The task here is to pick out, from 14 crystals that contain phosphorus, one with a density of 5.079 g/cm³ to within 0.080 g/cm³. The density is calculated one crystal after another, using PW91 in SIESTA. The candidates, with their mean atomic mass, which is known already:

```
candidate          mean atomic mass (u)
NbPO5 (P4/nmm)                       29
Al7As2P3N2 (Imm2)                    33
AlIn2SbP2 (I-4m2)                    73
AlGaPN (P3m1)                        35
GaPO4 (I-4)                          27
AlP2 (P6/mmm)                        30
In7Sb4P3 (R3m)                       99
B7Sb4P3 (R3m)                        47
BaNaP (P-62m)                        64
Al7Sb4P3 (R3m)                       55
Ga7Sb4P3 (R3m)                       76
In3AsP2 (Imm2)                       80
Ti2P4S (P-6m2)                       36
B2PN (P-4m2)                         17
```

Earlier results for crystals that contain phosphorus show that those with a higher mean atomic mass mostly have a higher density as well. That guides which candidate to try.

Ti2P4S goes first and comes out at 2.705 g/cm³.

Too low. Going to a higher mean atomic mass, I picked In3AsP2 (80 u), which gives 4.782 g/cm³.

That's too low, so next is a crystal with a higher mean atomic mass: In7Sb4P3, at 99 u. It gives 5.062 g/cm³.

That is the one. Finished after three runs.